The search looks among 15 crystals of four elements for one with a minimum direct gap of 3.72 eV, within 0.20 eV. Candidates are calculated one by one with mBJ in VASP 6.6.1. Geometries were taken from a prior relaxation with HSE06.

The candidates and their known mean atomic masses are:

```
candidate   structure  mean atomic mass (u)
BaCaTi2O6        Pmm2                 36.91
Rb2KNb3O9        P3m1                 42.18
YBiSeO2          Cmcm                 81.77
CdCu2SiTe4      I-42m                 97.25
Ba2HfTiO6      P4/mmm                 59.70
SrTaNO2          P4mm                 62.91
LiAl2AgSe4        I-4                 60.58
Ba2LaNbO6        C2/m                 60.25
Li8SnPbO8        Amm2                 28.30
Li8SiSnO8        Amm2                 18.35
GaCd2AgS4       I-42m                 66.33
MgCu2GeSe4        I-4                 67.49
CdCu2GeSe4        I-4                 78.50
LuScAs2O8       I-4m2                 41.48
BaSrTi2O6        Pmm2                 41.67
```

Earlier results for crystals of four elements show that those with a higher mean atomic mass mostly have a smaller minimum direct gap. This trend guided the choice of candidates.

For LuScAs2O8, the first candidate, the minimum direct gap comes out as 5.19 eV. This is too high, so a crystal with a higher mean atomic mass is next: SrTaNO2, at 62.91 u. It gives 2.83 eV. A straight line through the last two points suggests a mean atomic mass of about 54.83 u, so Ba2HfTiO6, with 59.70 u, is next. It gives 2.96 eV. With the value too low, the next candidate is Rb2KNb3O9, with a lower mean atomic mass (42.18 u). It yields 3.63 eV. The search ends with this crystal, which meets the target of 3.72 eV after four runs.